**Pressure as a means of setting the mean nearest-neighbour distance of Ta2Nb2CN3 (I4/mmm)**

We seek the pressure at which the mean nearest-neighbour distance of Ta2Nb2CN3 (I4/mmm) equals 2.1802 Å to within 0.0010 Å. The calculations use CHGNet 0.3.0 as implemented in the chgnet package. Runs are limited to 0, 2.5, 5, 7.5 and 10 GPa, and no intermediate settings are available.

A first calculation is made at 7.5 GPa and gives 2.1692 Å.
So far the value is too low. It is known that pressure usually brings the atoms closer together. The search therefore moves to 5 GPa, which gives 2.1747 Å.
A straight line through the last two runs reaches the target at about 2.5 GPa. The nearest available setting is 2.5 GPa, which gives 2.1803 Å.
The result is within the tolerance of the target value, so no further runs are needed.